## Thickness of a film with (010) faces required for a given band gap of Al2AsN (Cm)

The question is which thickness of a film with (010) faces brings the band gap of Al2AsN (Cm) to 0.858 eV, within 0.010 eV. It is answered by r2SCAN calculations carried out with VASP. Runs are available at 3.6, 5.4, 7.1 and 8.9 Å and at no intermediate or further settings.

A first run at 3.6 Å results in 2.722 eV. The first run used a setting at one end of the available range, and the result was too high. Only settings on one side are therefore left, and 5.4 Å was run next. It gave 1.461 eV. The change was in the right direction but too small. Going further, to 7.1 Å, gives 0.898 eV. The last step did not go far enough, although the direction was correct. The run at 8.9 Å gives 0.861 eV. This meets the target within the tolerance. The search stops here, with four runs made in total.